Our task is to find the pressure that brings the density of LiI (rock salt) to 4.429 g/cm³, within 0.030 g/cm³. Each trial is a calculation with r2SCAN+SOC, run in VASP 6.6.1. Not every setting can be computed. The runs are limited to 0, 1, 2, 3 and 4 GPa.

Our first run is at 0 GPa. It yields 4.074 g/cm³. Here the result is too low. Since pressure raises the density, we can tell where to look rather than guess. The next run uses 2 GPa, and it yields 4.413 g/cm³. We are now within the tolerance, and the search is complete.